Objective: find the strain along [11-20] under uniaxial stress at which the volume per atom of CdCl2 (R-3m) reaches 25.135 Å³ within 0.010 Å³. Each run is a PBE+D3(BJ) calculation in VASP 6.6.1. Runs are available only at the following settings: 0, +0.8, +1.6 and +2.4 %.

The first run is made at 0 % and gives 25.009 Å³.

The current result is too low. It is known that stretching a crystal usually gives it more volume. Accordingly, +0.8 % is chosen next. Result: 25.074 Å³.

A straight line through the last two runs reaches the target at about +1.55 %. The nearest available setting is +1.6 %, which gives 25.136 Å³.

This is within the tolerance, and the search ends.